Calculations with PBEsol, performed with VASP 6.6.1, are used to establish at which biaxial strain in the (100) plane the mean nearest-neighbour distance of AlGaAsP (Pmm2) comes to 2.413 Å within 0.001 Å. The settings open to calculation are restricted to 0, +0.75, +1.5 and +2.25 %.

A first calculation is made at +1.5 %, giving 2.408 Å. Because the current result is too low and stretching a crystal usually moves its atoms apart, the search proceeds to +2.25 %. The value found there is 2.415 Å. No setting meets the tolerance. The settings +1.5 % and +2.25 % are neighbours, and their results enclose the target of 2.413 Å without either coming close enough. Of the two, +2.25 % comes closest, giving 2.415 Å. Interpolating linearly between them, the target would be reached at about +2.04 %.